The question addressed is which of 9 tungsten-doped crystals reaches a change in volume per atom of -0.4 %, within 0.1 %. The change in volume per atom is obtained candidate by candidate from CHGNet 0.3.0+D3(BJ) calculations in the chgnet package. Earlier calculations provide the distance to the site's neighbours for every candidate, as given in the following table.

| candidate | crystal structure | defect | mean distance to neighbours (Å) |
|---|---|---|---|
| ScTaO4 | I4_1md | W-doped, cell of 36 atoms | 2.012 |
| Mo2TeSe3 | P3m1 | W-doped, cell of 24 atoms | 2.542 |
| ScAl2InO6 | R3 | W-doped, cell of 40 atoms | 2.155 |
| KNbO3 | Pm | W-doped, +2.25% biaxial strain in the (001) plane, cell of 30 atoms | 1.966 |
| Li2TaNbO6 | R3 | W-doped, cell of 40 atoms | 1.959 |
| Li2NbBiO6 | R-3 | W-doped, cell of 40 atoms | 1.958 |
| ZnS | wurtzite | W-doped, cell of 36 atoms | 2.399 |
| InGaZnO4 | R3m | W-doped, cell of 28 atoms | 2.065 |
| Mo2SeS3 | Imm2 | W-doped, cell of 24 atoms | 2.478 |

Earlier results for tungsten-doped crystals show that those with a larger distance to the site's neighbours mostly have a larger change in volume per atom. This guides the choice of candidates.

1. W-doped InGaZnO4 is calculated first. Its change in volume per atom is 3.1 %.
2. As the result exceeds the target, the next candidate should have a smaller distance to the site's neighbours. W-doped Li2NbBiO6, at 1.958 Å, is chosen and yields -0.4 %.

This result matches the target within the tolerance, so the crystal is the one being looked for. The search required two runs.